**Selection by band gap among crystals that contain indium**

Among 14 crystals that contain indium, one with a band gap of 1.054 eV, within 0.070 eV, is sought. Candidates are calculated one at a time with WC in FLEUR MaX-R8.1. Structures had been relaxed with r2SCAN before these calculations.

The mean atomic mass of each candidate is already known:

| candidate | structure | mean atomic mass (u) |
|---|---|---|
| GaInSe2 | I4/mcm | 85.62 |
| Sc3AlInN5 | Imm2 | 34.67 |
| AlInS3 | R3c | 47.60 |
| YScIn2N4 | P2/m | 52.44 |
| In3BN4 | R-3m | 51.41 |
| Sc2In | P6_3/mmc | 68.24 |
| Li2InCd | F-43m | 60.28 |
| YScInN3 | C2/m | 48.45 |
| InBN2 | P-4m2 | 38.41 |
| Al2In | CdI2 type | 56.26 |
| Mg3In | P6_3/mmc | 46.93 |
| ScAl2InN4 | P2/m | 33.72 |
| Ba3In2O6 | I4/mmm | 67.06 |
| In2AgAu | P3m1 | 133.62 |

In earlier results for crystals that contain indium, the band gap is mostly smaller where the mean atomic mass is higher. Candidates are chosen accordingly.

Sc2In comes first and gives 0.000 eV. This is too low, so a crystal with a lower mean atomic mass comes next: ScAl2InN4, with 33.72 u. It gives 1.795 eV. By a straight line through the last two results, the target lies at a mean atomic mass of about 47.97 u. AlInS3 (47.60 u) is nearest and yields 1.478 eV. A straight line through the last two points calls for a mean atomic mass of about 66.17 u. Ba3In2O6, whose mean atomic mass is 67.06 u, comes nearest and gives 0.917 eV. The last two results, joined by a straight line, reach the target at a mean atomic mass of about 62.31 u. Of the remaining crystals, Li2InCd with 60.28 u is closest. It gives 0.000 eV. Contrary to the rule of thumb, the value for Li2InCd departs from the target. Other factors than mean atomic mass matter, and the search goes on. To bring the value up, YScInN3 with a lower mean atomic mass (48.45 u) is calculated next: 1.080 eV. YScInN3 meets the target of 1.054 eV with 1.080 eV, after six runs.